**Which of the crystals with the cubic perovskite structure has the band gap I need**

I looked for a crystal among 12 crystals with the cubic perovskite structure with a band gap of 3.167 eV, give or take 0.100 eV. Each candidate was calculated in turn with G0W0@PBEsol in VASP 6.6.1. All structures come from an earlier relaxation with PBE. The candidates, with their known mean atomic mass:

```
candidate  mean atomic mass (u)
CsSnBr3                    98.3
CaTiO3                     27.2
CaZrO3                     35.9
MgSnO3                     38.2
SrSnO3                     50.9
RbSnCl3                    62.1
LaAlO3                     42.8
RbPbCl3                    79.8
CsPbBr3                   116.0
BaTiO3                     46.6
CaSnO3                     41.4
PbTiO3                     60.6
```

Among crystals with the cubic perovskite structure, a higher mean atomic mass has mostly gone with a smaller band gap in earlier results, so I let that guide which candidate to try.

The search starts at SrSnO3, whose band gap is 2.445 eV.

Too low. I moved to CaZrO3, whose mean atomic mass is lower at 35.9 u, and got 4.972 eV.

The linear estimate from the last two points gives a mean atomic mass of about 46.6 u. Of the remaining crystals, BaTiO3 comes closest at 46.6 u, with 3.119 eV.

That is close enough to 3.167 eV, so the search ends with this crystal.